For Cs2TlBiBr6 (Fm-3m), which biaxial strain in the (001) plane gives a density of 4.756 g/cm³? A result within 0.009 g/cm³ counts. We find out with SevenNet-l3i5+D3(BJ) in SevenNet. The calculations can be done at -2.25, -1.5, -0.75 and 0 %. No other settings are available.

The first run, at 0 %, gives 4.574 g/cm³. With the value too low, we look to what we know: stretching a crystal usually lowers its density. This points to -0.75 %, which gives 4.635 g/cm³. Using a straight line through the last two runs, we expect the target near -2.24 %. The closest setting is -2.25 %, and it gives 4.758 g/cm³. That is within the tolerance, so the search stops here.